# Which pressure gives H4SeCN2 (P2_12_12) the wanted minimum direct gap

At what pressure does the minimum direct gap of H4SeCN2 (P2_12_12) reach 3.02 eV, within 0.02 eV? Calculations with r2SCAN+D3(BJ) in the unnamed plane-wave code answer this. The settings that can be computed are 0, 1, 2 and 3 GPa.

Starting at 0 GPa gives a value of 3.48 eV. The first run sat at the edge of the available settings. It came out too high. Settings on only one side are left to try. The run with 1 GPa gives 3.26 eV.

By a straight line through the last two results, the target lies at about 2.1 GPa. 2 GPa is the nearest setting that can be used. It gives 3.13 eV. The last two points, joined by a straight line, meet the target at about 2.8 GPa. The closest setting on offer is 3 GPa. There the value is 3.03 eV. That is within the allowed distance from 3.02 eV. The search is complete.